Which of 12 crystals of space group P6_3mc has a band gap of 3.261 eV, within 0.200 eV? The band gap is calculated with HSE06 in VASP 6.6.1, one candidate at a time.

From earlier calculations, the candidates have the following volumes per atom.

```
candidate  volume per atom (Å³)
CaGaAsO                   19.05
GeC                       11.83
CuCSN                     17.91
Ga4SbP3                   22.23
SnSiO4                    22.09
Ga4SbAs3                  24.28
TiSiO4                    20.31
SiC                       10.26
CdS                       25.54
ZnS                       19.94
SiGe                      21.30
SiSn                      27.01
```

Earlier results for crystals of space group P6_3mc show that those with a larger volume per atom mostly have a smaller band gap. This guides the choice.

The first run, for SiGe, gives 1.201 eV. Below the target, so a smaller volume per atom is needed: GeC, at 11.83 Å³, gives 3.030 eV. Linear estimate from the last two results: volume per atom about 10.63 Å³. Closest remaining: SiC at 10.26 Å³, result 3.175 eV. The result meets 3.261 eV within the tolerance, and this crystal is the one looked for.